Among 13 films that contain strontium, we seek one with a surface energy of 0.280 J/m² to within 0.030 J/m², calculating the surface energy with PBEsol in Quantum ESPRESSO 7.5 for one candidate at a time. The table below gives the mean nearest-neighbour distance of each candidate, taken from previous calculations.

| candidate | crystal structure | film | mean nearest-neighbour distance (Å) |
|---|---|---|---|
| Sr2CuO3(001) | Immm | 12.5 Å | 2.1215 |
| SrCaPBr(110) | P4/mmm | 12.3 Å | 2.9229 |
| SrZnCuGe2(100) | I-4m2 | 8.5 Å | 2.5913 |
| SrScSi2Sn2(010) | Amm2 | 8.5 Å | 2.8313 |
| SrMgO2(001) | Pnma | 5.4 Å | 2.0196 |
| SrRuO3(001) | Pnma | 11.1 Å | 2.0357 |
| SrPd2Ge2(100) | I4/mmm | 6.6 Å | 2.6069 |
| BaSr(010) | Cmmm | 10.1 Å | 4.0748 |
| BaSrZrTiO6(100) | I-4 | 8.6 Å | 2.0566 |
| CsSrCl3(110) | Cmcm | 16.5 Å | 2.9267 |
| Sr2AlPd2(100) | Fdd2 | 5.1 Å | 2.6828 |
| SrCaPCl(110) | P4/mmm | 15.2 Å | 2.8473 |
| SrO(110) | rock salt | 3.6 Å | 2.2811 |

For films that contain strontium, earlier data suggest that the surface energy is mostly lower where the mean nearest-neighbour distance is larger, which is used to direct the search.

The initial calculation, for SrCaPBr(110), returns a surface energy of 0.334 J/m².

Since the result lies above the target, the next candidate should have a larger mean nearest-neighbour distance. The choice is CsSrCl3(110) (2.9267 Å), giving 0.271 J/m².

The target is reproduced within the tolerance, and this crystal is accordingly selected.